The biaxial strain in the (0001) plane at which MgZnO2 (R-3m) attains a specified in-plane stress

The in-plane stress of MgZnO2 (R-3m) is to be brought to 6.0 GPa, within 0.7 GPa, by adjusting the biaxial strain in the (0001) plane. All runs use PBE in VASP 6.6.1. The runs were restricted to -2, -1, +1 and +2 %, and no other settings can be evaluated.

Starting at +1 %, the value obtained is 3.3 GPa. At this stage the result is too low. It is known that more stretching needs more tensile stress. The search therefore moves to +2 %, where the value is 6.3 GPa. This meets the target within the tolerance. The search concludes after two runs. An interpolation between the runs places the exact value of 6.0 GPa at approximately +1.90 %.